The biaxial strain in the (0001) plane required for a target minimum direct gap of MgWN2 (P6_3/mmc)

Which biaxial strain in the (0001) plane gives MgWN2 (P6_3/mmc) a minimum direct gap of 2.488 eV, within 0.009 eV? Runs with MN12-SX in VASP 6.6.1 settle the question. The geometries used here had been relaxed with HSE06. Calculations are available only at the following settings: -1, 0, +1 and +2 %.

At 0 %, the first run yields 2.556 eV.

The result lies above the target, and one run cannot show which way to move. The run at +1 % gives 2.494 eV. The target of 2.488 eV is thus met within the tolerance, and the search stops here.